We want a crystal among 12 crystals of space group Cm whose minimum direct gap is 1.46 eV to within 0.10 eV. Each candidate is calculated separately with LDA in Quantum ESPRESSO 7.5.

Known volumes per atom from earlier calculations, one per candidate:

```
candidate     volume per atom (Å³)
ScInN2                        14.3
Al2Ga3P5                      19.8
In2Cd3SiO8                    12.5
BaZr2PbO6                     14.2
SiGeN2O                       12.6
Ga3AlAs4                      22.1
ScIn3N4                       14.7
ScGaN2                        12.0
AlB4N5                         9.0
Ge2TeS                        22.2
AlGa4InN6                     11.5
AlGa6InAs6P2                  22.1
```

Among crystals of space group Cm, a larger volume per atom has mostly gone with a smaller minimum direct gap in earlier results, and the search uses this.

1. We begin with ScGaN2. Its minimum direct gap comes out as 2.06 eV.
2. Since the value exceeds the target, we pick ScInN2, with a larger volume per atom of 14.3 Å³. Its result is 1.47 eV.

With this result, the crystal fits the target of 1.46 eV, and no further candidates are needed. The search took two runs.